**The density of PbS (rock salt) versus the pressure, and where it meets the target**

To find the pressure at which the density of PbS (rock salt) comes to 8.111 g/cm³ (within 0.020 g/cm³), I ran PET-OMAD-S calculations in UPET. As for the grid, it covers 0, 1, 2 and 3 GPa and nothing in between, since no other settings could be run.

The first run, at 0 GPa, gives 7.719 g/cm³.
Given that pressure raises the density and that the result is too low, 1 GPa is next. That run returned 7.862 g/cm³.
The last two results, joined by a straight line, hit the target at roughly 2.7 GPa. So next is 3 GPa, giving 8.124 g/cm³.
That is within tolerance of the target, so the search stops here.

For reference, this table lists every run from the steps above, in order.

| pressure (GPa) | density (g/cm³) |
|---|---|
| 0 | 7.719 |
| 1 | 7.862 |
| 3 | 8.124 |